So we have 12 sheets that contain hafnium to pick from. Target ionisation energy: 6.9 eV, tolerance 0.1 eV. Calculations are r2SCAN+D3(BJ) in GPAW 26.7.0, one crystal at a time.

We already know the band gap of each candidate from earlier calculations. Here they are.

```json
[
  {"candidate": "Hf2TiS6", "form": "2 layers", "band gap (eV)": 0.85},
  {"candidate": "Hf2TiSe6", "form": "2 layers", "band gap (eV)": 0.30},
  {"candidate": "Hf2Sn2Se5S3", "form": "single layer", "band gap (eV)": 1.22},
  {"candidate": "ZrHfSe3S", "form": "single layer", "band gap (eV)": 0.88},
  {"candidate": "HfSn2S6", "form": "single layer", "band gap (eV)": 1.41},
  {"candidate": "ZrHfSe4", "form": "2 layers", "band gap (eV)": 0.80},
  {"candidate": "Zr2Hf3S10", "form": "single layer", "band gap (eV)": 1.55},
  {"candidate": "ZrHf2Se2S4", "form": "2 layers", "band gap (eV)": 1.16},
  {"candidate": "ZrHfSn2S8", "form": "single layer", "band gap (eV)": 1.67},
  {"candidate": "ZrHfTiS6", "form": "single layer", "band gap (eV)": 1.07},
  {"candidate": "HfPtS4", "form": "single layer", "band gap (eV)": 1.11},
  {"candidate": "HfTeS", "form": "single layer", "band gap (eV)": 0.23}
]
```

We look at earlier results for sheets that contain hafnium. Those with a larger band gap mostly show a higher ionisation energy. So we choose with that in mind. The first run is HfPtS4, and it gives 6.4 eV. That's below the target. We go for a larger band gap: Zr2Hf3S10, with 1.55 eV. Result: 6.7 eV. Below target. Next is ZrHfSn2S8, whose band gap is larger, at 1.67 eV. We get 7.0 eV. So this is the crystal we were looking for.